At which biaxial strain in the (001) plane does the in-plane stress of HgCdSe2 (Cm) reach -0.933 GPa, within 0.100 GPa? We answer this with calculations using Stillinger-Weber in LAMMPS 22 Jul 2025. Runs can be done at -1.5, -0.75, +0.75 and +1.5 %, and at no other setting.

The first setting tried is -1.5 %, which gives -1.386 GPa.
The next run uses +0.75 % and gives 0.653 GPa. This choice follows from two facts: the value so far is too low, and more stretching needs more tensile stress.
The linear estimate from the last two runs is about -1.00 %. At -0.75 %, the nearest available setting, the result is -0.680 GPa.
No available setting meets the tolerance. The settings -1.5 % and -0.75 % are neighbours, and the target of -0.933 GPa falls between their results. Of these, -0.75 % comes closest, with -0.680 GPa. Linear interpolation between them places the target at about -1.02 %.